This search looks for the pressure at which the mean nearest-neighbour distance of ScRu (CsCl type) equals 2.72 Å, with a tolerance of 0.01 Å. The calculations are done with PBE in CP2K. The accessible settings are limited to 0, 4, 8, 12 and 16 GPa.

The first run, at 0 GPa, gives 2.78 Å.

So far the result is too high. It is known that pressure usually brings the atoms closer together. The search therefore moves to 4 GPa, which gives 2.76 Å.

A linear estimate from the last two results puts the target near 12.0 GPa. The closest setting available, 12 GPa, gives 2.72 Å.

With 2.72 Å at 12 GPa, the requirement is satisfied. In total, three runs were made.